Strain along [100] under uniaxial stress as a means of setting the density of Ti2SiGe (P2/m)

At which strain along [100] under uniaxial stress does the density of Ti2SiGe (P2/m) reach 5.39 g/cm³, within 0.01 g/cm³? This was determined by PBE calculations in GPAW. Calculations are available only at -3.6, -2.4, -1.2 and 0 %.

The search begins at 0 %, where the result is 5.29 g/cm³. So far the value is too low. It is known that stretching a crystal usually lowers its density. The search therefore continues with -2.4 %, and the result is 5.35 g/cm³. The last two runs, joined by a straight line, point to approximately -4.0 %. At -3.6 %, the closest available setting, the value is 5.39 g/cm³. At -3.6 %, the result of 5.39 g/cm³ is close enough to 5.39 g/cm³, and the search is complete.